**Hunting for a particular volume per atom among crystals that contain antimony**

Among 9 crystals that contain antimony, is there one whose volume per atom comes to 31.55 Å³, within 0.70 Å³? The volume per atom of each candidate is worked out in turn, using PBEsol in VASP.

The mean atomic mass of each candidate is already known, and is listed below.

| candidate | mean atomic mass (u) |
|---|---|
| Pd3Sb4 (C2/m) | 115.19 |
| Bi4Sb3As (R3m) | 159.52 |
| Sb3Se2 (P-42_1m) | 104.64 |
| Zn3Sb2 (Pn-3m) | 87.93 |
| CaSb2O6 (P-31m) | 42.18 |
| GaB2SbN2 (P3m1) | 40.19 |
| In2SbP (R3m) | 95.59 |
| In4Sb2AsP (Pm) | 101.09 |
| Co3Pd3Sb2 (P4mm) | 92.45 |

The choice is guided by what earlier results show for crystals that contain antimony: those with a higher mean atomic mass mostly also have a larger volume per atom.

1. For GaB2SbN2, the first crystal calculated, the volume per atom is 11.68 Å³.
2. To bring the value up, the next choice has a higher mean atomic mass: Pd3Sb4, at 115.19 u, giving 21.01 Å³.
3. The result falls short, pointing to a crystal with a higher mean atomic mass. We take Bi4Sb3As, at 159.52 u, and obtain 31.33 Å³.

This crystal is the one the search set out to find.